At what biaxial strain in the (11-20) plane does the Fermi velocity of Ti2CO (R-3m) come to 4.66 ×10⁵ m/s (within 0.03 ×10⁵ m/s)? To find out, we ran PBE calculations in CP2K 2026.2. Only a fixed set of settings is available for runs, namely -2, -1, 0, +1 and +2 %.

Our first run is at 0 %, with a result of 4.55 ×10⁵ m/s. The value is too low, but one run does not show the direction. We try -1 % next and get 4.65 ×10⁵ m/s. With that, the result is inside the tolerance and no further runs are needed.